In this section I try to find which of 13 crystals of space group Cmc2_1 has a minimum direct gap of 5.88 eV to within 0.20 eV, calculating the minimum direct gap of one candidate after another with HSE06 in VASP. The crystal structures used here had already been relaxed with PBEsol before these calculations were carried out.

Since the mean atomic mass is already available for every candidate, it is given in the following table.

| candidate | mean atomic mass (u) |
|---|---|
| MgZn2Se2S | 57.5 |
| Al3Sb2P | 59.2 |
| Si2N2O | 20.0 |
| Ba2YGaS5 | 66.0 |
| Mg3Ti2O7 | 23.4 |
| Ti2SeN2 | 40.5 |
| Hf2N2O | 80.2 |
| Li2SiO3 | 15.0 |
| Ti2N2O | 27.9 |
| AlIn2N3 | 49.8 |
| NaSi2N3 | 20.2 |
| BaCa2As2 | 73.5 |
| Ti2SN2 | 31.2 |

Since earlier results for crystals of space group Cmc2_1 show that a higher mean atomic mass generally comes with a smaller minimum direct gap, this was used as a guide in the search.

The first calculation was done for Al3Sb2P, and the result is 2.11 eV.

Since the result is too low, I chose a crystal with a lower mean atomic mass next, namely Li2SiO3 (15.0 u), and it gives 7.42 eV.

According to a straight line through the last two results, a mean atomic mass of about 27.8 u should meet the target. The closest of the remaining crystals is Ti2N2O, with 27.9 u, which gives 3.37 eV.

A straight line through the last two results puts the target at a mean atomic mass of about 19.9 u. Of the remaining candidates, Si2N2O comes closest with 20.0 u, and it gives 6.53 eV.

Drawing a straight line through the last two results, the target would be reached at a mean atomic mass of about 21.6 u, so the nearest remaining candidate, NaSi2N3 (20.2 u), was calculated next and gives 5.81 eV.

NaSi2N3 meets the target with 5.81 eV, so the search ends after five runs.